We seek a crystal among 12 crystals of space group R3m with a minimum optical phonon frequency of 94.1 cm⁻¹, within 2.0 cm⁻¹. The minimum optical phonon frequency is computed for one candidate at a time. The calculations use PBE+D3(BJ) in the unnamed code.

Earlier calculations give the volume per atom of each candidate. The table lists these values.

| candidate | volume per atom (Å³) |
|---|---|
| SiPbSb2 | 34.6 |
| VSbC2 | 16.0 |
| Cd2AsBr | 30.8 |
| BiSbS3 | 24.6 |
| GaInTeSe | 29.4 |
| SnTeSe | 27.2 |
| ZnPbTeSe | 31.4 |
| Cd2AsCl | 29.2 |
| BiAsTe2Se | 28.4 |
| Cd2AsI | 32.9 |
| InS | 26.2 |
| Sb2Te2S | 28.5 |

Earlier results for crystals of space group R3m show a pattern. Those with a larger volume per atom mostly have a lower minimum optical phonon frequency. This guides the choice. The search begins with SiPbSb2. It gives 22.9 cm⁻¹. Too low. The next candidate needs a smaller volume per atom. We take BiSbS3, at 24.6 Å³. The result is 49.1 cm⁻¹. The result lies below the target. So we move to a smaller volume per atom. VSbC2, with 16.0 Å³, gives 93.3 cm⁻¹. This crystal meets the target of 94.1 cm⁻¹. The search stops here.